**Choosing one of the sheets that contain selenium by its minimum direct gap**

Among 15 sheets that contain selenium, I searched for the one whose minimum direct gap is 1.6 eV, with a tolerance of 0.1 eV. I calculated the minimum direct gap for each candidate in turn using r2SCAN+rVV10 in VASP 6.6.1.

Earlier calculations give the mean nearest-neighbour distance for every candidate. I list them below.

```
candidate                  form  mean nearest-neighbour distance (Å)
Al2SeS             single layer                                2.377
BiSbTe2Se  parallel, Te over Se                                3.015
HfSeS                  2 layers                                2.581
Pt2Se3S            single layer                                2.453
Sc2SnSe4           single layer                                2.671
GeSnSeS                2 layers                                2.518
WSe2                   2 layers                                2.529
PtSe2              single layer                                2.509
GeSb2Se4           single layer                                2.764
WSeS               single layer                                2.453
Ge2Sb2Se5          single layer                                2.787
HfTiSe2S2              2 layers                                2.497
Sb4Se3S3           single layer                                2.736
Sn2SeS                 2 layers                                2.625
Ge2TeSe                2 layers                                2.629
```

I chose the next candidate based on earlier results for sheets that contain selenium, where a larger mean nearest-neighbour distance usually comes with a smaller minimum direct gap. My first calculation was for Ge2TeSe, with a result of 1.0 eV. To bring the result up, I went to PtSe2, which has a smaller mean nearest-neighbour distance (2.509 Å). Its result was 1.8 eV. A straight line through the last two results puts the target at a mean nearest-neighbour distance of about 2.539 Å. Of the candidates left, WSe2 (2.529 Å) comes nearest, and it gave 1.6 eV. I took this crystal as the answer, having made three runs.